## Finding the biaxial strain in the (001) plane that gives KLaTi2O6 (Amm2) a chosen volume per atom

For KLaTi2O6 (Amm2), the question is at which biaxial strain in the (001) plane the volume per atom reaches 12.15 Å³, within 0.02 Å³. Calculations with PBE in VASP 6.6.1 answer it one run at a time. Only the following settings can be computed: -3, -2, -1 and 0 %.

A first calculation at 0 % yields 12.31 Å³. It is known that stretching a crystal usually gives it more volume. Because the result obtained so far is too high, the next run uses -2 %, and it yields 12.03 Å³.

A straight line through the last two runs reaches the target at about -1.1 %. The nearest available setting is -1 %, which gives 12.16 Å³. With this, the target of 12.15 Å³ is met within the tolerance, and no further runs are needed.